**Search over biaxial strain in the (0001) plane for the mean nearest-neighbour distance of Sc2AlGaO6 (R3)**

Target: mean nearest-neighbour distance of Sc2AlGaO6 (R3) at 1.968 Å ± 0.003 Å. Variable: biaxial strain in the (0001) plane. Method MACE-MPA-0, program MACE. Runs are available only at -3, -1.5, 0, +1.5 and +3 %.

At 0 %: 1.962 Å.

Because stretching a crystal usually moves its atoms apart, a value that is too low calls for a step toward +1.5 %. Run at +1.5 %: 1.978 Å.

Neither 0 % nor +1.5 % gives a value within tolerance, although the target of 1.968 Å lies between the two results and no setting exists between them. 0 % is nearer, at 1.962 Å. Interpolated setting for the target: about +0.6 %.